**Screening crystals that contain aluminium by effective hole mass**

Which of 15 crystals that contain aluminium has an effective hole mass of 0.65 mₑ, within 0.04 mₑ? The effective hole mass is calculated for one candidate at a time with PBEsol in ABINIT.

The candidates and their band gaps from earlier calculations are listed in the table.

| candidate | structure | band gap (eV) |
|---|---|---|
| Al3Ga3Sb2As3P | Cm | 0.81 |
| AlGa5As2P4 | Cm | 1.31 |
| Al2InN3 | Cc | 2.04 |
| YAlO3 | P3m1 | 2.86 |
| NaLi3Al4O8 | C2 | 4.32 |
| Al2AsP | R3m | 1.26 |
| YAlInN3 | C2/m | 1.59 |
| Al2InP3 | P3m1 | 1.16 |
| Al5As2P3 | R3m | 1.23 |
| Al2GaSb2P | Cm | 0.69 |
| ScAlO3 | R3c | 4.78 |
| ScAlN2 | P4/mmm | 0.61 |
| YAlO3 | Imma | 4.37 |
| GaAlN2 | Pmc2_1 | 2.98 |
| Al2Ga3InP6 | Cm | 1.42 |

Earlier results for crystals that contain aluminium show that a larger band gap mostly goes with a larger effective hole mass. This guides the choice among the candidates.

The first calculation, for Al2Ga3InP6, gives 0.26 mₑ.

The value is too low. So the next pick is Al2InN3, whose band gap is larger, at 2.04 eV. It gives 0.70 mₑ.

By a straight line through the last two results, the target lies near a band gap of 1.97 eV. YAlInN3 comes closest among the rest (1.59 eV) and gives 0.63 mₑ.

This crystal meets the target of 0.65 mₑ. The search stops here.